Goal of this search: a density of 9.79 g/cm³ for WSi2 (I4/mmm), with a tolerance of 0.01 g/cm³. The setting varied is strain along [001] under uniaxial stress. Calculations use PBE in VASP 6.6.1. For this search, the available settings are -3.6, -2.4, -1.2 and 0 %. Values in between cannot be calculated.

First try: -2.4 %. This gives 9.87 g/cm³. We know that stretching a crystal usually lowers its density. The current value is too high. This points to -1.2 % as the next setting. The result is 9.79 g/cm³. Close enough. The target of 9.79 g/cm³ is reached, and the search ends after two runs.